Here we search for the share of Ta replaced by Nb that gives TaNO (C2/m) a band gap of 2.11 eV, within 0.03 eV. Each run is a calculation with r2SCAN in GPAW 26.7.0. We can only run the calculations at the following settings: 0, 25, 75 and 100 %. Values in between are not available.

The first run, at 100 %, gives 2.00 eV.

Here is what we know so far: the first run used the end of the range, and its value is too low. The remaining settings all lie on one side of it. Trying 25 % next, we get 2.39 eV.

A linear estimate based on the last two runs points to about 79 %. At 75 %, the nearest available setting, the result is 2.12 eV.

This result is within the tolerance, and we are done after three runs.